Among 9 sheets that contain oxygen, I looked for one with an electron affinity of 0.8 eV to within 0.1 eV, running HSE06@PBE in GPAW on one candidate after the other. The crystal structures were relaxed with r2SCAN+rVV10 beforehand, and these calculations use those geometries. The band gap of each candidate is already known from earlier calculations:

```
candidate          form  band gap (eV)
NbSn2BiO6  single layer            3.9
CdH2O2         2 layers            3.6
Hg2MoO4        2 layers            3.1
SnPHO3         2 layers            4.6
SnPbO2         2 layers            2.0
B2O3           2 layers            7.1
MgH2O2         2 layers            5.0
HfSnO3     single layer            4.7
GeO            2 layers            2.3
```

Among sheets that contain oxygen, a larger band gap has mostly gone with a smaller electron affinity in earlier results, so the next candidate is chosen accordingly. Starting with NbSn2BiO6, the calculated electron affinity is 2.1 eV. Too high. The next candidate is MgH2O2, whose band gap is larger at 5.0 eV, and it gives 0.8 eV. That is within the tolerance, so this crystal is the one being looked for.